# Finding the biaxial strain in the (001) plane that gives InSe (C2/m) a chosen maximum zone-centre phonon frequency without LO shift

This search asks which biaxial strain in the (001) plane gives InSe (C2/m) a maximum zone-centre phonon frequency without LO shift of 212.0 cm⁻¹, with a tolerance of 0.8 cm⁻¹. The answer comes from a series of calculations with PBE+D3(BJ) in VASP 6.6.1. Only 0, +1.2, +2.4 and +3.6 % are available as settings for the runs, and any answer must be chosen from among them.

The first run is made at +3.6 % and gives a value of 195.7 cm⁻¹. Since the first run sat at the edge of the available settings and its value was too low, all remaining candidates lie on one side. Of these, +1.2 % comes next, and it gives 206.0 cm⁻¹. From a linear estimate based on the latest two runs, the target should be reached at about -0.2 %. We choose 0 % as the nearest setting and obtain 211.5 cm⁻¹. This is close enough to 212.0 cm⁻¹ to count as a match, so no further runs are needed. In total we made three runs.